## The share of Se replaced by S needed for a set mean nearest-neighbour distance of CdCu2SnSe4 (I-42m)

For CdCu2SnSe4 (I-42m), find the share of Se replaced by S that gives a mean nearest-neighbour distance of 2.3824 Å, within 0.0030 Å. Method MACE-MPA-0, program MACE 0.3.16. Only 0, 25, 50, 75 and 100 % are available as settings.

Run 1, at 25 %, gives 2.4189 Å. The value is above target. One run does not show which way to go, so 0 % is tried next, giving 2.4974 Å. The last step moved away from the target, so 50 %, on the other side, is tried. It gives 2.4088 Å.

By a linear estimate the target lies at about 65 %. Next run at 75 %, the nearest setting: 2.3885 Å. Right direction, not far enough. Next 100 %: 2.3758 Å. 75 % and 100 % are neighbouring settings, and the target of 2.3824 Å falls between their results, yet neither result is within tolerance. The search ends without a match. The closest result is 2.3885 Å, for 75 %. Linear interpolation puts the target at about 87 %.